Finding a given band gap within crystals that contain oxygen

Which of 14 crystals that contain oxygen has a band gap of 0.516 eV, within 0.100 eV? The band gap is calculated with optB86b-vdW in VASP, one candidate at a time.

The mean atomic mass is already known for every candidate:

| candidate | structure | mean atomic mass (u) |
|---|---|---|
| SiGeN2O | Cc | 28.9 |
| Ta2O5 | Cmmm | 63.1 |
| Si2GeSnO8 | P2/m | 31.3 |
| InAgO2 | R-3m | 63.7 |
| Hf2SiGeO8 | Cmm2 | 48.8 |
| Sr2TiSnO6 | Pmm2 | 43.8 |
| WO3 | P6/mmm | 58.0 |
| Ba2TlRuO6 | Fm-3m | 67.6 |
| Ba2TiSnO6 | Fm-3m | 53.7 |
| TiCdSeO2 | P4/mmm | 54.2 |
| HfSn3O8 | Cmmm | 55.2 |
| YAlO3 | cubic perovskite | 32.8 |
| SnPb3O | Pm-3m | 151.3 |
| KNbO3 | R-3 | 36.0 |

The choice draws on earlier results for crystals that contain oxygen: there, a higher mean atomic mass usually comes with a smaller band gap. Candidate one is Ba2TiSnO6, at 2.854 eV. A higher mean atomic mass should lower the result, so Ba2TlRuO6 (67.6 u) follows and gives 0.000 eV. A straight line through the last two results puts the target at a mean atomic mass of about 65.1 u. Of the remaining candidates, InAgO2 comes nearest, at 63.7 u, and gives 0.289 eV. The value falls short of the target, which points to a lower mean atomic mass. WO3, with 58.0 u, gives 0.523 eV. This crystal fits the target, and no further candidates are needed.